# Dependence of the band gap of MoTeS (single layer) on biaxial strain in its plane

The question is at which biaxial strain in its plane the band gap of MoTeS (single layer) reaches 1.336 eV, within 0.030 eV. Calculations with r2SCAN in GPAW 26.7.0 answer it. Calculations are available only at -2, -1, 0, +1 and +2 %, so the answer must be chosen from these settings.

A first calculation at 0 % yields 1.036 eV. The value is below the target. As a single point gives no direction, the next run is at -1 %, which yields 1.226 eV. A linear estimate places the target at about -1.6 %. At -2 %, the nearest available setting, the result is 1.346 eV. With this result inside the tolerance, the search stops.